Our task is to find the strain along [110] under uniaxial stress at which GeO2 (P4_12_12) has a volume per atom of 14.926 Å³, within 0.006 Å³. We shall do this by running PBEsol calculations in VASP. Runs are possible at -0.5, 0, +0.5 and +1 %, and at no other settings in between or beyond these.

A first run at +0.5 % returns 14.891 Å³.

So far the value is too low. Since stretching a crystal usually gives it more volume, the next setting to try is +1 %, which gives 14.926 Å³. The result is close enough to the target value of 14.926 Å³, so no further runs are needed.